From 13 crystals of space group R3m that contain arsenic, a crystal is to be identified whose band gap is 1.01 eV, within 0.10 eV. The band gap is obtained one candidate at a time from PBEsol calculations in Quantum ESPRESSO. The table below lists the mean atomic mass of each candidate, which is already known.

```
candidate	mean atomic mass (u)
Al2In2AsP3	56
In7Sb3As4	105
Al3Ga2Sb3As2	74
NaAsCO	31
InAsO3	48
Al2B3As5	46
Al4AsN3	28
Ga7SbAs5P	73
Al3Ga2As5	60
In5SbAsP3	86
Cd4Ge4As7P	81
Al7SbAs5P	51
GaAl3As4	56
```

The choice is guided by earlier results for crystals of space group R3m that contain arsenic: where the mean atomic mass is higher, the band gap mostly takes a smaller value.

For Cd4Ge4As7P, the first candidate, the calculation gives 0.00 eV.

The value is too low. Taking Al3Ga2As5 next, whose mean atomic mass is 60 u and thus lower, gives 0.94 eV.

The result matches the target of 1.01 eV within the tolerance, so this crystal is the one looked for, found after two runs.